For In3Ag3SnSb (Pmm2), we search for the strain along [010] under uniaxial stress that brings the density to 8.14 g/cm³, accepting any result within 0.01 g/cm³. All runs use PBEsol in the unnamed code. Runs are available at -2.4, -1.2, 0, +1.2 and +2.4 % and at no other settings.

At 0 %, the starting point, the calculation yields 8.20 g/cm³. The value obtained so far is too high. Since stretching a crystal usually lowers its density, the next run uses +1.2 %, which gives 8.17 g/cm³. From the last two results, a linear estimate places the target at roughly +2.4 %. The run at +2.4 %, the nearest available setting, yields 8.14 g/cm³. This is within the tolerance, so the search is complete.